## Tuning the band gap of KCl (CsCl type) by varying the volume per atom

At which volume per atom does the band gap of KCl (CsCl type) come to 7.03 eV, within 0.02 eV? We answered this with PBE0 calculations in the unnamed code. Only 27.162, 27.728, 28.258, 28.294 and 29.991 Å³ are available as settings for the runs.

The run at 27.728 Å³ gives 6.94 eV.
Since the result is too low, we tried 28.294 Å³ to see the trend. It gives 6.84 eV.
A straight line through the last two runs reaches the target at about 27.219 Å³. The nearest available setting is 27.162 Å³, which gives 7.03 eV.
The search stops here, since the result matches 7.03 eV within the tolerance.